Which of 11 crystals that contain sulfur has a minimum direct gap of 2.93 eV, within 0.09 eV, was determined by calculating the minimum direct gap of the candidates one by one with MGGAC in VASP 6.6.1. The crystal structures had been relaxed beforehand with HSE06. The following table gives the known mean atomic mass for each candidate.

```
candidate     structure  mean atomic mass (u)
PbS           rock salt                   120
Mg5HgSe2S4         P3m1                    51
MgZn3Cd2S6         P31m                    53
ZnAg2GeSe2S2       Fmm2                    72
MgPb2SeS2        I4/mmm                    97
Ge2Bi2S5             Cm                    80
CdAg2SiSe2S2         C2                    72
Ag2HgGeSe2S2       Fmm2                    89
GeS2              I-42d                    46
MgAg2GeSe2S2       Fmm2                    67
Ga2S3                Cc                    47
```

Earlier results for crystals that contain sulfur show that those with a higher mean atomic mass mostly have a smaller minimum direct gap. This trend was used to guide the choice of candidates.

The search was started with ZnAg2GeSe2S2, giving 1.04 eV.

This result is too low, so a crystal with a lower mean atomic mass was chosen next: GeS2, whose mean atomic mass is 46 u. It gave 3.74 eV.

According to a linear estimate, the target corresponded to a mean atomic mass of about 54 u. The next candidate was MgZn3Cd2S6 (53 u), which gave 2.91 eV.

With this value, the crystal sought was found, and no further candidates were examined.